Which of 10 crystals that contain gallium has a maximum zone-centre phonon frequency without LO shift of 170.73 cm⁻¹, within 10.00 cm⁻¹? We calculate the maximum zone-centre phonon frequency without LO shift one candidate at a time with rVV10 in the unnamed plane-wave code. Earlier calculations give the mean nearest-neighbour distance of each candidate, listed below.

| candidate | mean nearest-neighbour distance (Å) |
|---|---|
| GaAsP2Se6 (R3) | 2.3886 |
| Ga2Ge2O5 (P-3m1) | 2.1573 |
| Ga2TeSe (P-6m2) | 2.5524 |
| GaInSeS2 (Cmc2_1) | 2.3984 |
| Ga2TeSe2 (R3m) | 2.6857 |
| GaSe (P6_3/mmc) | 2.4956 |
| Ga2GeTe4 (R-3m) | 2.8538 |
| GaInTe3 (Cmc2_1) | 2.7354 |
| GaTe (C2/m) | 2.5975 |
| GaN (P-6m2) | 1.8710 |

Earlier results for crystals that contain gallium show that those with a larger mean nearest-neighbour distance mostly have a lower maximum zone-centre phonon frequency without LO shift, which guides our choice among them. The first candidate is GaInSeS2, with a maximum zone-centre phonon frequency without LO shift of 353.07 cm⁻¹. The result is above the target. Next is GaInTe3, with a larger mean nearest-neighbour distance of 2.7354 Å, giving 209.32 cm⁻¹. Fitting a straight line to the last two results gives a mean nearest-neighbour distance near 2.8259 Å. Running Ga2GeTe4, at 2.8538 Å, yields 166.98 cm⁻¹. This crystal fits the search, and no further candidates need to be checked.